## A target uniaxial stress for BeSe (zinc blende) and the strain along [111] under uniaxial stress that yields it

The uniaxial stress of BeSe (zinc blende) depends on the strain along [111] under uniaxial stress. We look for the strain along [111] under uniaxial stress that gives −1.140 GPa, within 0.200 GPa. For this we run PBEsol calculations in GPAW. Settings in between cannot be run. The allowed settings are -1.5, -0.75, +0.75 and +1.5 %.

A first run at −1.5 % gives −2.385 GPa. The result so far is too low. We know that more stretching needs more tensile stress. So the next run uses +0.75 %. It gives 1.157 GPa. A straight line through the last two runs reaches the target at about −0.71 %. The nearest available setting is −0.75 %. It gives −1.181 GPa. This result matches −1.140 GPa within the tolerance. So the search is complete.